Goal: find the pressure at which Hf3Nb3Al2C4 (P3m1) has a mean nearest-neighbour distance of 2.341 Å within 0.001 Å, using SevenNet-0 calculations in SevenNet. At settings other than 0, 2, 4, 6 and 8 GPa, no runs can be done.

The search begins at 0 GPa, with a result of 2.348 Å.

So far the result is too high. Because pressure usually brings the atoms closer together, the search turns to 2 GPa. The run there gives 2.342 Å. This falls within the tolerance, so the search for 2.341 Å ends with two runs.